Which of these 12 crystals that contain oxygen reaches a band gap of 2.0 eV, to within 0.2 eV? Candidates were calculated one by one, PBE in GPAW 26.7.0. Geometries come from an earlier relaxation with PBEsol. The table lists the candidates and their mean atomic mass, which is known in advance.

| candidate | mean atomic mass (u) |
|---|---|
| CdAl2O4 (R3m) | 32.9 |
| K2TaNbO6 (Amm2) | 44.8 |
| SrTiO3 (P4/mbm) | 36.7 |
| SiAsPO7 (P2_1) | 24.6 |
| KNaTiO3 (C2/c) | 26.3 |
| TaInGe2O6 (P4/mmm) | 53.7 |
| ZrSiO4 (P2) | 30.6 |
| ReW2O9 (P-3m1) | 58.2 |
| HfSiO4 (C2) | 45.1 |
| CaLiSiHO4 (P2_1) | 17.5 |
| HfTaPb2O6 (P4/mmm) | 87.0 |
| Y3ScO6 (P-3m1) | 40.8 |

Among crystals that contain oxygen, a higher mean atomic mass has mostly gone with a smaller band gap in earlier results, so the search uses that. The first run, for SiAsPO7, gives 3.2 eV. Since the value is too high, a higher mean atomic mass is needed. SrTiO3, with 36.7 u, gives 1.9 eV. This crystal meets the target within the tolerance. Total: two runs.